A density of 10.36 g/cm³, to within 0.20 g/cm³, is the aim of a search among 12 crystals that contain nitrogen. Candidates are calculated one at a time with SevenNet-0 in SevenNet 0.13.0. For every candidate, the mean atomic mass is already available, as listed below.

```
candidate  structure  mean atomic mass (u)
TaNb3N4        P-6m2                  64.5
HfMo3N4         P2/m                  65.3
Ti2CrN3        P-3m1                  31.6
SiGe5N8        F-43m                  35.9
VCrMo2N4       P-3m1                  43.9
VMo2N3         P-6m2                  47.5
HfTiCrN3        P3m1                  53.4
TaMoN         P4/nmm                  97.0
B8AsP3N4         R3m                  19.4
Sc3InN4        P-43m                  38.2
Al2InBN4       P-42m                  29.5
Ga3InN4           Pm                  47.5
```

It is known from earlier results for crystals that contain nitrogen that the density is mostly higher when the mean atomic mass is higher. The search is directed accordingly.

The search starts with Ga3InN4, giving 6.19 g/cm³. The value lies below the target. The next candidate, HfMo3N4, has a higher mean atomic mass (65.3 u) and yields 10.38 g/cm³. The target value of 10.36 g/cm³ is reached with this crystal, after two runs in total.